Dependence of the density of Li9Ge4 (P6_3/mmc) on strain along [0001] under uniaxial stress

Target: a density of 2.84 g/cm³ for Li9Ge4 (P6_3/mmc), to within 0.01 g/cm³. Variable: strain along [0001] under uniaxial stress. Calculations: PBE, GPAW 26.7.0. Calculations are available only at -2.4, -1.2, 0, +1.2 and +2.4 %.

Run 1: -2.4 %, result 2.91 g/cm³.

The result is too high. The next setting, -1.2 %, was taken on the side indicated by the fact that stretching a crystal usually lowers its density. It gave 2.88 g/cm³.

By a linear estimate from the two latest runs, the target lies at about +0.4 %. The run is made at 0 %, the nearest possible setting, and gives 2.84 g/cm³.

This is within the tolerance of the target, and the search ends.

Complete list of runs, in order of execution:

```
strain (%)  density (g/cm³)
-2.4                   2.91
-1.2                   2.88
0                      2.84
```